**The biaxial strain in the (001) plane that gives RuGe2 (Cmce) a chosen mean nearest-neighbour distance**

The target is a mean nearest-neighbour distance of 2.506 Å for RuGe2 (Cmce), within 0.001 Å. The setting to vary is biaxial strain in the (001) plane. Each run uses PET-MAD-S 1.6 in UPET. The settings at which a calculation may be performed are restricted to -2, -1, 0, +1 and +2 %.

A first calculation at 0 % gives 2.499 Å. So far the result was too low. It is known that stretching a crystal usually moves its atoms apart. That pointed to +1 % as the next setting. The run gave 2.506 Å. The target is 2.506 Å, and this is within the tolerance. We stop here.